The mean nearest-neighbour distance of Ti2Ta2Co5Ni (P4mm) as a function of strain along [001] under uniaxial stress

At what strain along [001] under uniaxial stress is the mean nearest-neighbour distance of Ti2Ta2Co5Ni (P4mm) equal to 2.5566 Å, within 0.0020 Å? We settle this with PET-OMat-S calculations in UPET 0.3.1. Only the settings -2, -1, 0, +1 and +2 % can actually be computed here.

The first run, at 0 %, gives 2.5629 Å. The current value is too high. From physics, stretching a crystal usually moves its atoms apart, so the search moves on to −2 %. The result is 2.5516 Å.

Drawing a straight line through the last two results, we expect the target at about −1.1 %. At −1 %, the nearest setting we can use, the result is 2.5594 Å. The results for the neighbouring settings −2 % and −1 % bracket 2.5566 Å, but both fall outside the tolerance. The nearest is −1 %, at 2.5594 Å. If we interpolate in a straight line, the target sits at about −1.4 %.